Screening crystals that contain titanium for a crystal with a given formation energy

We search among 11 crystals that contain titanium for a crystal with a formation energy of -1.104 eV/atom, within 0.080 eV/atom. We calculate the formation energy for one candidate at a time with PBE in Quantum ESPRESSO. For each candidate, the mean nearest-neighbour distance is known from earlier calculations, as the following table shows.

| candidate | mean nearest-neighbour distance (Å) |
|---|---|
| La2TiVO6 (P4/mmm) | 2.121 |
| TiAu (CsCl type) | 2.824 |
| Hf3TiN4 (Pm-3m) | 2.243 |
| TiNi3Ir3W (Pmm2) | 2.623 |
| TiMo2B6 (R-3m) | 1.948 |
| HfTiS4 (P-4m2) | 2.483 |
| Ti4CN3 (P4/mmm) | 2.121 |
| Ti2NCl (P-6m2) | 2.270 |
| TiSO5 (Pnma) | 1.572 |
| Ti4W2CN (P-3m1) | 2.291 |
| TiWO4 (I-4m2) | 1.966 |

The choice follows a trend from earlier results: among crystals that contain titanium, a larger mean nearest-neighbour distance mostly comes with a higher formation energy.

We start with TiNi3Ir3W and obtain a formation energy of -0.382 eV/atom. Since the result is too high, the next candidate has a smaller mean nearest-neighbour distance. Ti4W2CN (2.291 Å) gives -0.602 eV/atom. A smaller mean nearest-neighbour distance should lower the result, so we calculate La2TiVO6, with 2.121 Å, and find -3.028 eV/atom. A linear estimate from the last two results places the target near a mean nearest-neighbour distance of 2.256 Å. The nearest remaining candidate, Hf3TiN4 with 2.243 Å, yields -1.716 eV/atom. A straight line through the last two results puts the target at a mean nearest-neighbour distance of about 2.300 Å. Of the remaining candidates, Ti2NCl comes closest (2.270 Å) and gives -1.045 eV/atom. This crystal is therefore the one we look for, and the search ends.